At which pressure does the mean nearest-neighbour distance of Ta5MoC6 (C2/m) reach 2.211 Å, within 0.002 Å? I ran PET-OMat-S calculations in UPET to find out. The runs are limited to the following settings: 0, 5, 10 and 20 GPa.

Starting at 0 GPa gives 2.223 Å. The value so far is too high. Since pressure usually brings the atoms closer together, the next run goes to 10 GPa, which gives 2.202 Å.

A linear estimate gives about 5.7 GPa. The closest available setting is 5 GPa, with 2.212 Å. Good enough. The search ends here, after three runs in total.

Below is the full list of runs, in the order I made them.

| pressure (GPa) | mean nearest-neighbour distance (Å) |
|---|---|
| 0 | 2.223 |
| 10 | 2.202 |
| 5 | 2.212 |